Looking through crystals that contain zinc for a given volume per atom

Among 14 crystals that contain zinc, I searched for one with a volume per atom of 24.3 Å³, within 0.6 Å³. The calculations used SevenNet-l3i5 in SevenNet, one candidate per run. The candidates and their known mean atomic mass:

```
candidate,structure,mean atomic mass (u)
Zn7HgSeS7,Pm,60.1
Zn2CdNiO4,Cm,45.7
ZnBeO2,I-42d,26.6
Mg3ZnO4,I4/mmm,25.3
MgZnGe2O6,C2/c,33.1
Zn2SeS,P-4m2,60.4
Ca2ZnGe,Fmmm,54.5
Y2Zn4CoPb4,Pmm2,120.6
ZnSi2O5,Cmcm,25.2
Zn2CdO3,P3m1,48.5
Zn5Sn2SeS6,R3m,59.7
ZnGaCu2,P4/mmm,65.5
Zn5Pb2SeS6,R3m,72.3
Zn4SiGe3As8,C2,69.2
```

The choice was guided by earlier results for crystals that contain zinc. In those, a higher mean atomic mass mostly came with a larger volume per atom.

I started with MgZnGe2O6, which gives 11.6 Å³. The value is too low. Next came Zn5Pb2SeS6, with a higher mean atomic mass of 72.3 u. That gives 24.1 Å³. This is the one. The search among the crystals stops here.